Search over pressure for the lattice parameter a of Ga2InP3 (R3)

Calculations with PBE in VASP 6.6.1 were used to find the pressure at which the lattice parameter a of Ga2InP3 (R3) came to 6.811 Å, to within 0.007 Å. Runs were available for 0, 1.5, 3 and 4.5 GPa, and only for these.

A first run was made at 0 GPa. It gave 6.908 Å.

The result up to this point was too high, and pressure usually shortens the lattice parameters. The search accordingly moved to 3 GPa, where the value was 6.814 Å.

The search ended here, since the result was within the tolerance.